Pressure that gives Sr2MnFeO6 (Fm-3m) the wanted volume per atom

Calculations with SevenNet-l3i5 in SevenNet are used to find a suitable pressure for Sr2MnFeO6 (Fm-3m). The target is a volume per atom of 11.6 Å³. The tolerance is 0.1 Å³. Calculations are restricted to the settings 0, 2.5, 5 and 7.5 GPa.

Run one uses 0 GPa. It yields 12.0 Å³. The current value is too high. It is known that pressure lowers the volume per atom. The search therefore moves to 5 GPa, which gives 11.6 Å³. This value lies within the tolerance. The search is complete after two runs.